For SiC (zinc blende), the aim is to find the biaxial strain in the (001) plane at which the volume per atom comes to 10.04 Å³, within 0.03 Å³, using LDA calculations in GPAW. Within this work, runs are possible at -2.4, -1.2, 0, +1.2 and +2.4 % and at no other settings.

A first run is made at -2.4 % and gives 9.86 Å³. It is known that stretching a crystal usually gives it more volume. With the present value too low, the next run therefore uses 0 %, which yields 10.18 Å³. The last two runs, joined by a straight line, place the target at about -1.1 %. At -1.2 %, the nearest setting to that, the result is 10.03 Å³. Here the tolerance is met, and the search stops after three runs in total.